Looking among 10 crystals of space group Pm that contain phosphorus for a density of 5.005 g/cm³ within 0.060 g/cm³. Density is calculated for one candidate at a time, with PET-OMat-S in UPET. Candidates and their known mean atomic mass:

| candidate | mean atomic mass (u) |
|---|---|
| Cu6AsPS8 | 46 |
| AlGa2BP2N2 | 33 |
| Al2InBP4 | 38 |
| In4SbAsP2 | 90 |
| Sc3B5AsP7 | 30 |
| Al8As5P3 | 43 |
| Ga2AsP | 61 |
| Ga6In6SbAs2P9 | 69 |
| Al5GaSb4AsP | 66 |
| Be2Ge2As3P | 52 |

Among crystals of space group Pm that contain phosphorus, a higher mean atomic mass has mostly gone with a higher density in earlier results. The choice follows this.

Beginning with Cu6AsPS8, the result is 4.283 g/cm³. That is too low, so the next candidate has a higher mean atomic mass: Ga6In6SbAs2P9, with 69 u. It gives 4.632 g/cm³. The result is too low, so In4SbAsP2 follows, its mean atomic mass higher at 90 u. Result 5.021 g/cm³. That meets the target. The search ends with this crystal after three runs.